Goal: among 10 films with (0001) faces, find one with an electron affinity of 4.4 eV within 0.1 eV. Each candidate is calculated in turn with LDA using VASP. All crystal structures had been relaxed with PBE before these calculations. Each candidate's band gap, known from earlier calculations, is shown in the table.

<table>
<tr><th>candidate</th><th>crystal structure</th><th>film</th><th>band gap (eV)</th></tr>
<tr><td>Si2SeO3(0001)</td><td>–</td><td>7 Å, Se at the surface</td><td>2.18</td></tr>
<tr><td>ZnSnO3(0001)</td><td>R-3</td><td>14.3 Å</td><td>1.63</td></tr>
<tr><td>Si2SO3(0001)</td><td>–</td><td>7 Å, S at the surface</td><td>2.63</td></tr>
<tr><td>SiO2(0001)</td><td>–</td><td>7 Å, O at the surface</td><td>3.39</td></tr>
<tr><td>In2S3(0001)</td><td>R-3c</td><td>11.9 Å</td><td>0.75</td></tr>
<tr><td>Si3N4(0001)</td><td>P6_3/m</td><td>7.3 Å</td><td>1.82</td></tr>
<tr><td>LiTaO3(0001)</td><td>R-3</td><td>19.3 Å</td><td>4.36</td></tr>
<tr><td>AlN(0001)</td><td>P6_3/mmc</td><td>18.8 Å</td><td>3.15</td></tr>
<tr><td>Sn3N4(0001)</td><td>P6_3/m</td><td>6.9 Å</td><td>0.20</td></tr>
<tr><td>AlGaO3(0001)</td><td>R-3</td><td>4.5 Å</td><td>2.63</td></tr>
</table>

The choice is guided by earlier results for films with (0001) faces: where the band gap is larger, the electron affinity is mostly smaller. First up: LiTaO3(0001), with an electron affinity of 2.7 eV. Too low. Turning to a smaller band gap, the next candidate is AlGaO3(0001) (2.63 eV), which gives 3.6 eV. Linear estimate: a band gap near 1.09 eV. The closest remaining candidate is In2S3(0001) at 0.75 eV, which yields 6.1 eV. From the last two results, a straight line points to a band gap near 2.03 eV. Running Si2SeO3(0001), at 2.18 eV, gives 4.4 eV. With a result matching 4.4 eV, this crystal is the one looked for. It took four runs.